Reaching a target density in In2AsP (P-4m2) by varying the biaxial strain in the (110) plane

Which biaxial strain in the (110) plane gives In2AsP (P-4m2) a density of 5.147 g/cm³, within 0.005 g/cm³? We find out by calculation with GFN1-xTB in tblite 0.8.0. Runs are available only at -1, 0, +1 and +2 %.

We begin at 0 %. The result is 5.112 g/cm³. At this point the value is too low. A known fact helps here: stretching a crystal usually lowers its density. It points the search toward -1 %. The value for -1 % is 5.147 g/cm³. The target was 5.147 g/cm³. This result lies within the tolerance, so we stop after two runs.